## The pressure at which Ca2VN3 (C2/c) reaches a chosen density

This section determines the pressure for which Ca2VN3 (C2/c) attains a density of 3.690 g/cm³, to within 0.009 g/cm³, using PBEsol calculations in Quantum ESPRESSO. The calculations are possible at the settings 0, 2, 4 and 6 GPa and at no others.

At 4 GPa, the first run gives a value of 3.628 g/cm³. Pressure raises the density, as is known from physics. With the current value too low, this fixes the side on which the next setting lies, and 6 GPa was therefore run. Its result was 3.686 g/cm³. The value now agrees with the target of 3.690 g/cm³ within the tolerance, and the search is complete after two runs.